Suppose we want the minimum direct gap of HgPbSe2 (single layer) to be 0.70 eV, give or take 0.01 eV. What biaxial strain in its plane is needed? Calculations with r2SCAN, using VASP, will tell us. You cannot pick any setting you like, though. A run can be carried out at -1.5, -0.75, 0, +0.75 and +1.5 % only.

Starting at 0 %, we obtain 0.59 eV.
The value is too low, but with only one run we do not yet know which direction to take. A second run at +1.5 % gives 0.46 eV.
The last two runs define a straight line, which crosses the target near -1.27 %. The closest setting on offer is -1.5 %. It gives 0.69 eV.
This is near enough to 0.70 eV, so we stop after three runs.

For reference, here are all of the runs from this example, in the order we made them.

```
strain (%),minimum direct gap (eV)
0,0.59
1.5,0.46
-1.5,0.69
```